In this example we search among 10 crystals of space group R-3m. The goal is a basal-plane phonon-limited resistivity at 300 K of 44 μΩ cm, within 1 μΩ cm. We run PBEsol calculations in the unnamed plane-wave code, one candidate after another.

Here is a table of the Drude plasma energy for all candidates. The values come from earlier calculations.

| candidate | Drude plasma energy (eV) |
|---|---|
| Ti2CO | 5.9 |
| Ag2Au | 8.5 |
| Li3Ga2 | 5.7 |
| Hf2Al3Ni | 3.6 |
| ZrHfN2 | 8.2 |
| ZrTiGe2 | 2.3 |
| LaZrN2 | 5.5 |
| Li3Al2 | 5.3 |
| Li3In2 | 5.4 |
| Mg2InN | 5.0 |

We can use earlier results for crystals of space group R-3m. In these, a higher Drude plasma energy usually comes with a lower basal-plane phonon-limited resistivity at 300 K. So the Drude plasma energy helps us choose. First we calculate ZrHfN2. The result is 12 μΩ cm. The target is higher than this. We move to a crystal with a lower Drude plasma energy. That is Mg2InN, at 5.0 eV. The result is 21 μΩ cm. The value lies below the target. The next candidate should have a lower Drude plasma energy. ZrTiGe2 has 2.3 eV, and it gives 48 μΩ cm. The result is above what we want. We turn to Hf2Al3Ni, which has a higher Drude plasma energy of 3.6 eV. Its calculation gives 44 μΩ cm. This crystal fits. The search is over.